One at a time, 11 films with (10-10) faces are calculated with PBE in GPAW until one reaches an ionisation energy of 5.6 eV, within 0.1 eV.

For each candidate, the mean nearest-neighbour distance from earlier calculations is as follows:

| candidate | crystal structure | film | mean nearest-neighbour distance (Å) |
|---|---|---|---|
| BP(10-10) | wurtzite | 13.8 Å | 1.9313 |
| K2TiF6(10-10) | P-3m1 | 10.1 Å | 2.0799 |
| AlAs(10-10) | wurtzite | 14.0 Å | 2.4531 |
| CdTe(10-10) | wurtzite | 12.1 Å | 2.8045 |
| RbMnBr3(10-10) | P6_3/mmc | 19.8 Å | 2.8921 |
| AlN(10-10) | wurtzite | 5.4 Å | 1.8068 |
| ScAl3O6(10-10) | P-3m1 | 5.4 Å | 1.8452 |
| PbS(10-10) | P6_3mc | 14.2 Å | 2.8117 |
| InSb(10-10) | wurtzite | 12.1 Å | 2.8345 |
| ScInS3(10-10) | P6_3/mmc | 14.4 Å | 2.5265 |
| InN(10-10) | wurtzite | 6.2 Å | 2.0869 |

For films with (10-10) faces, earlier results show mean nearest-neighbour distance and ionisation energy mostly moving in opposite directions. A larger mean nearest-neighbour distance therefore points to a lower ionisation energy. The search starts with InN(10-10), which gives 5.3 eV. This is too low, so the next candidate has a smaller mean nearest-neighbour distance: BP(10-10), at 1.9313 Å. It gives 5.0 eV. For BP(10-10), the result moved away from the target. The mean nearest-neighbour distance is only a rough guide, and another candidate comes next. A smaller mean nearest-neighbour distance should raise the result, so AlN(10-10) (1.8068 Å) follows and gives 5.7 eV. This crystal is the one sought, and the search ends.